Solution: the shear strain between [0001] and [1-100] needed for a given mean nearest-neighbour distance of SiC (P6_3mc)

We look for the shear strain between [0001] and [1-100] that brings the mean nearest-neighbour distance of SiC (P6_3mc) to 1.880 Å, allowing a deviation of 0.001 Å. Each run uses r2SCAN in the unnamed plane-wave code. The available settings are 0, +1.5, +3 and +4.5 %, and no other values can be run.

We start at +3 %. The result is 1.877 Å. The value is below the target. With only one run, the direction is not yet known, so we try +4.5 % as well and obtain 1.873 Å. From a straight line through the two latest points, the target should be near +1.9 %. At +1.5 %, the nearest possible setting, we get 1.880 Å. The result at +1.5 %, 1.880 Å, lies close enough to 1.880 Å. The search ends here.